# Determination of the biaxial strain in the (001) plane at which Si2GeSn3N8 (Pm) attains a target mean nearest-neighbour distance

For Si2GeSn3N8 (Pm), the biaxial strain in the (001) plane giving a mean nearest-neighbour distance of 1.848 Å, with a tolerance of 0.001 Å, was searched for. The calculations were carried out at the PET-MAD-S 1.6 level using UPET 0.3.1. Runs are available at -3.6, -2.4, -1.2 and 0 % only.

The starting point was -1.2 %, for which 1.854 Å was found.

A value that is too high has been obtained up to this point. Since stretching a crystal usually moves its atoms apart, the setting -3.6 % is selected next, and the result is 1.848 Å.

The tolerance is met, and the search is concluded with two runs in total.